Among 11 crystals that contain aluminium, one with an elastic constant C33 of 87 GPa, within 4 GPa, is sought. Candidates are calculated one at a time with EAM in LAMMPS 22 Jul 2025.

Earlier calculations supply the following values of volume per atom:

```
candidate     structure  volume per atom (Å³)
Al2Cu3Ag3          R-3m                15.373
Al3CuAg             R3m                15.848
Al5Ag3           P4/mmm                16.712
Al5Ni              R-3c                14.561
Zr3Al3NiCu2       P-62m                16.461
Zr2TiAl          P4/mmm                20.681
Al5Ni            P4/mmm                15.777
AlCoNi             P3m1                11.724
Ti2TaAl11Ni2       P4mm                16.033
AlCoCu2             R3m                12.794
Al3Ag            I4/mmm                16.715
```

In earlier results for crystals that contain aluminium, volume per atom and elastic constant C33 mostly move in opposite directions, a larger volume per atom coming with lower values of elastic constant C33. The next candidate is chosen accordingly.

For Al5Ni (R-3c), the first candidate, the elastic constant C33 is 198 GPa.

This is above the target. A candidate with a larger volume per atom should help, and Al3Ag has one, at 16.715 Å³. Its result is 122 GPa.

The value is too high, so Zr2TiAl is tried next for its larger volume per atom of 20.681 Å³. It gives 86 GPa.

This is the crystal that was looked for, and the search ends.